The task is to find which of 9 point defects in crystals that contain nitrogen has a defect formation energy of -1.80 eV, within 0.40 eV. The defect formation energy is computed with PET-OMat-S in UPET, one candidate at a time.

Previous calculations provide the outward shift of the neighbours for every candidate:

```
candidate  crystal structure                                                                       defect  mean outward shift of neighbours (Å)
YScInN3                 I4mm                                           Sc-on-Y antisite, cell of 30 atoms                                 -0.07
Si2GeN4                   P1                                   Si vacancy (site 8 of 8), cell of 27 atoms                                  0.10
Zn2GeSnN4                 Pc                                   Zn vacancy (site 2 of 2), cell of 31 atoms                                  0.15
Ti2InN3                P-3m1                                          In-on-Ti antisite, cell of 24 atoms                                  0.07
TaNbN2                 P-3m1                                   N vacancy (next to 6 Nb), cell of 31 atoms                                 -0.02
Ti5SiN8                  I-4                                   Ti vacancy (site 1 of 2), cell of 27 atoms                                  0.11
Al2GaN3                 P3m1  Al-on-Ga antisite, +2% biaxial strain in the (0001) plane, cell of 24 atoms                                 -0.05
Nb5C2N3                   Cm                                   Nb vacancy (site 5 of 5), cell of 29 atoms                                  0.16
ZrHf3C2N2             I4/mmm                                                 Zr vacancy, cell of 31 atoms                                  0.08
```

Earlier results for point defects in crystals that contain nitrogen show that those with a larger outward shift of the neighbours mostly have a higher defect formation energy. We use this to guide the choice of the next candidate.

We start with the Zr vacancy in ZrHf3C2N2. It gives 4.38 eV.

Too high. We move to a crystal with a smaller outward shift of the neighbours, namely the Al-on-Ga antisite in Al2GaN3 (-0.05 Å), which gives -1.81 eV.

That result is within the tolerance, so this crystal is the one sought.